At which share of Ti replaced by Al does the linear thermal expansion coefficient at 300 K of TiB2 (P6/mmm) reach 8.20 ×10⁻⁶/K, within 0.20 ×10⁻⁶/K? We answer this with PBEsol calculations in Quantum ESPRESSO. Our calculations admit no settings other than 0, 33.3, 66.7 and 100 %.

The search opens with a run at 100 %. It yields 9.29 ×10⁻⁶/K. An extreme setting starts the search, and its result exceeds the target. This leaves candidates on one side only. Among them, 66.7 % comes next and gives 8.23 ×10⁻⁶/K. At 66.7 % the result, 8.23 ×10⁻⁶/K, matches 8.20 ×10⁻⁶/K within the tolerance. This ends the search.